Using GPAW at the LDA level, we search for the biaxial strain in the (0001) plane that brings the effective electron mass of InF3 (R-3c) to 0.607 mₑ within 0.004 mₑ. Before the present calculations, each structure was relaxed with r2SCAN. Within this study, simulations are restricted to -3, -2, -1 and 0 %.

We start at 0 % and obtain 0.692 mₑ. Here the first setting, taken from one end of the range, gave too high a result. Consequently, the search moves to −2 %, which gives 0.632 mₑ. From a straight line through the two latest results, the target lies near −2.8 %. We use −3 %, the closest setting, and obtain 0.604 mₑ. The search ends at −3 % with 0.604 mₑ, after three runs.